To find which of 17 nitrogen interstitials came to a defect formation energy of 5.05 eV, within 0.20 eV, candidates were calculated singly in VASP with PBEsol.

Earlier calculations had given the maximum shift of a host atom for each candidate, listed in the table below.

\begin{tabular}{lrrr}
\hline
candidate & crystal structure & defect & max. shift of a host atom (Å) \\
\hline
VO2 & P4\_2/mnm & N interstitial, cell of 25 atoms & 0.734 \\
SrIr2 & cubic Laves & N interstitial, cell of 25 atoms & 0.334 \\
ZrNbN2 & P-6m2 & N interstitial, cell of 37 atoms & 0.650 \\
Ba3Sr & P6\_3/mmc & N interstitial, cell of 25 atoms & 0.432 \\
CaAl2 & cubic Laves & N interstitial, cell of 25 atoms & 0.198 \\
Al8BC5 & R-3m & N interstitial, cell of 43 atoms & 0.406 \\
HfBe2 & P6/mmm & N interstitial, cell of 37 atoms & 0.185 \\
WN & P6\_3/mmc & N interstitial, cell of 33 atoms & 0.663 \\
W2MoN3 & P-6m2 & N interstitial, cell of 25 atoms & 0.476 \\
MgGeN2 & R3m & N interstitial, cell of 29 atoms & 0.548 \\
AlNiCu & I4mm & N interstitial, cell of 28 atoms & 0.459 \\
VMoN2 & P-6m2 & N interstitial, cell of 33 atoms & 0.602 \\
Li3Ti8O16 & P-4m2 & N interstitial, cell of 28 atoms & 1.071 \\
TaNbCN & R3m & N interstitial, cell of 29 atoms & 0.238 \\
GaAl3N4 & Pm-3m & N interstitial, cell of 33 atoms & 0.644 \\
NbVO4 & P-42\_1m & N interstitial, cell of 25 atoms & 1.043 \\
ZrTiInC & P-6m2 & N interstitial, cell of 33 atoms & 0.415 \\
\hline
\end{tabular}

The choice of candidates followed earlier results for nitrogen interstitials, in which a larger maximum shift of a host atom mostly came with a higher defect formation energy.

First, the N interstitial in W2MoN3 was taken, giving a defect formation energy of 2.68 eV. The value lay below the target, so the N interstitial in WN, with a larger maximum shift of a host atom (0.663 Å), followed. It gave 5.02 eV. The crystal therefore met the requirement, and the search stopped here.